At which biaxial strain in the (110) plane does the volume per atom of KLiSe (P4/nmm) reach 24.681 Å³, within 0.040 Å³? Calculations with PET-MAD-S 1.6 in UPET 0.3.1 answer this. At settings other than -0.75, 0, +0.75 and +1.5 %, no runs can be done.

Starting at 0 % yields 24.435 Å³. The value so far is too low. Since stretching a crystal usually gives it more volume, the next run moves to +0.75 %, which gives 24.701 Å³. The target of 24.681 Å³ is met within the tolerance, and the search is complete after two runs. By interpolation, the setting for exactly 24.681 Å³ is roughly +0.694 %.